Among 13 crystals that contain aluminium, the aim is one with a minimum optical phonon frequency of 136 cm⁻¹, give or take 5 cm⁻¹. The minimum optical phonon frequency is calculated with PET-OMat-S in UPET for one candidate after another.

The table below lists the bulk modulus of each candidate, taken from earlier calculations.

| candidate | bulk modulus (GPa) |
|---|---|
| GaAlN2 (P-4m2) | 180.19 |
| AlSb (Pa-3) | 45.49 |
| Al4SbAs3 (P-43m) | 61.82 |
| Nb3Al4C6 (R-3m) | 208.01 |
| Al5GaSb4P2 (Cm) | 55.75 |
| AlFeCoNi (P4mm) | 160.10 |
| Al4Ga4AsN7 (Cm) | 148.00 |
| Al5Co4Au (Cm) | 141.77 |
| Al8Co3Cu3Rh2 (Pmm2) | 150.23 |
| Mn4Al3 (I4/mmm) | 156.73 |
| Hf4AlGeC2 (P-6m2) | 141.53 |
| Al3CoAgPt (P4mm) | 132.77 |
| AlNiCu2 (Cmmm) | 142.26 |

Earlier results for crystals that contain aluminium show that those with a higher bulk modulus mostly have a higher minimum optical phonon frequency as well, which helps guide the choice. The search starts with Al8Co3Cu3Rh2, which gives 91 cm⁻¹. Since the value is below the target, GaAlN2 follows, its bulk modulus of 180.19 GPa being higher. It returns 251 cm⁻¹. A straight line through the last two results puts the target at a bulk modulus of about 158.66 GPa. Of the candidates left, AlFeCoNi comes nearest (160.10 GPa), and it gives 183 cm⁻¹. Above the target, then. Next in line is Mn4Al3, chosen for its lower bulk modulus of 156.73 GPa, and it gives 134 cm⁻¹. This crystal fits, and the search ends here.